The target is a minimum direct gap of 1.93 eV, within 0.05 eV, among 13 crystals that contain selenium. Each candidate is calculated in turn with optB86b-vdW, using VASP. Below, the volume per atom of each candidate is given as found in earlier calculations.

| candidate | structure | volume per atom (Å³) |
|---|---|---|
| Sc4Te3Se3 | C2 | 25.8 |
| SiSeS | P3m1 | 19.9 |
| MgZn3TeSe2S | Pm | 24.5 |
| Ge4TeSeS2 | Pm | 23.4 |
| ZnCd3Se4 | P-43m | 27.4 |
| ScZn2CuSe4 | I-42m | 23.7 |
| W2Se3S | P3m1 | 19.9 |
| Pb4TeSeS2 | Pm | 29.7 |
| InSe | P-6m2 | 29.7 |
| MoSeS | P-3m1 | 19.2 |
| YHSe | P-6m2 | 16.4 |
| CdSe | wurtzite | 29.0 |
| Pb4TeSe3 | Pm-3m | 30.5 |

For crystals that contain selenium, earlier results show that the minimum direct gap is mostly smaller where the volume per atom is larger. This rule guides which candidate comes next.

1. The first candidate is ScZn2CuSe4, with a minimum direct gap of 1.45 eV.
2. Since the result falls short of the target, SiSeS follows, its volume per atom being smaller at 19.9 Å³. The result is 1.41 eV.
3. SiSeS does not follow the rule of thumb: its result lies further from the target. The volume per atom is only part of the picture. With the result too low, YHSe is chosen for its smaller volume per atom of 16.4 Å³. It returns 1.95 eV.

This is the crystal the search was looking for, found after three runs.